The aim is to find the pressure at which KAgBr2 (P-3m1) has a band gap of 2.546 eV, to within 0.005 eV. Calculations use TPSS in Quantum ESPRESSO 7.5. Relaxation of the structures was done earlier with r2SCAN, not with the method used here. Calculations can be done at 0, 1, 2 and 3 GPa only.

The first run, at 2 GPa, gives 2.585 eV. The result exceeds the target. With one point the direction is unknown, so we try 3 GPa, which gives 2.620 eV. Drawing a straight line through the last two results gives about 0.9 GPa. At 1 GPa, the nearest setting, the result is 2.549 eV. This value is within the tolerance of the target. The search took three runs in total.